Using MACE-MPA-0 in MACE, I searched for the biaxial strain in the (100) plane at which the calculated mean nearest-neighbour distance of ZnCdSeS (Pmm2) equals 2.473 Å to within 0.001 Å. Calculations can be carried out only at the following settings: 0, +0.75, +1.5 and +2.25 %.

The first run, at 0 %, gave 2.466 Å. Given that stretching a crystal usually moves its atoms apart, and that the value so far was too low, the appropriate next setting was +1.5 %. At this setting I found 2.481 Å. A straight line through the last two runs reaches the target at about +0.70 %. The nearest available setting is +0.75 %, which gave 2.473 Å. The result agrees with the target within the tolerance, and the search was complete after three runs.